This section asks which of 13 crystals of space group C2 that contain sulfur reaches a band gap of 1.4 eV, to within 0.1 eV. Candidates are calculated one by one with HSE06 in the unnamed plane-wave code.

The candidates are listed below together with their mean nearest-neighbour distance. Each value is taken from earlier calculations.

| candidate | mean nearest-neighbour distance (Å) |
|---|---|
| In2Cu2Se3S | 2.42 |
| Al2Au2SeS3 | 2.32 |
| Ga2Cu2Te3S | 2.43 |
| Al2Ag2Se3S | 2.39 |
| Al2Cu2SeS3 | 2.30 |
| Cu2B2Te3S | 2.16 |
| Li2In4Bi2SeS3 | 2.57 |
| Sc2BiSbS4 | 2.59 |
| Al2Cu2Te3S | 2.43 |
| Li2Al2SeS3 | 2.32 |
| Al2Ag2SeS3 | 2.35 |
| In2Cu2Te3S | 2.49 |
| ZnCu2SiSe2S2 | 2.25 |

Earlier results for crystals of space group C2 that contain sulfur show that those with a larger mean nearest-neighbour distance mostly have a smaller band gap. This guides the choice of candidates. The first calculation is for In2Cu2Te3S. It yields a band gap of 1.0 eV. Being below the target, this calls for a candidate with a smaller mean nearest-neighbour distance. Ga2Cu2Te3S, at 2.43 Å, gives 1.4 eV. The target was 1.4 eV, and this result lies within the tolerance. This crystal is therefore the one that was sought.